At which strain along [110] under uniaxial stress does LiLaZn4Ge4 (P4mm) have a density of 6.232 g/cm³, within 0.007 g/cm³? The calculations below, done with PBEsol in VASP 6.6.1, answer this. We can only run the calculations at -3, -1.5, 0, +1.5 and +3 %.

I started at 0 %, which gives 6.161 g/cm³.

The value so far is too low. Since stretching a crystal usually lowers its density, the next run was −3 %, which gave 6.229 g/cm³. This lies within the tolerance of the target, which ends the search.